Mean nearest-neighbour distance of LuScTa2Se8 (Cm) as a function of biaxial strain in the (010) plane

At which biaxial strain in the (010) plane does the mean nearest-neighbour distance of LuScTa2Se8 (Cm) reach 2.5288 Å, within 0.0002 Å? Calculations with PBE in VASP are used to find out. For this, the options are -3, -1.5, 0, +1.5 and +3 %, with nothing outside that list.

First up is 0 %, giving 2.5261 Å. The current value is too low. It is known that stretching a crystal usually moves its atoms apart, so +3 % is the sensible next setting. It gives 2.5289 Å. This result is within tolerance, and the search is done. To hit 2.5288 Å exactly, interpolation between the runs suggests about +2.89 %.